The shear strain between [110] and [001] is sought at which ZnTe (zinc blende) has a minimum direct gap of 1.62 eV, with a tolerance of 0.01 eV. Calculations with r2SCAN in the unnamed plane-wave code decide the question. Runs can be performed at 0, +1.5, +3 and +4.5 %, and at no other setting.

A first calculation at 0 % returns 1.79 eV. An extreme setting was used first and gave a value above the target. The search is thus confined to the settings on the opposite side, of which +3 % is taken next. It yields 1.68 eV. Assuming a straight line through the last two results, the target lies near +4.6 %. The run is made at the closest available setting, +4.5 %, and gives 1.62 eV. The result lies within the tolerance, so the search ends here.

The table gives every run in order of execution.

```
strain (%)	minimum direct gap (eV)
0	1.79
3	1.68
4.5	1.62
```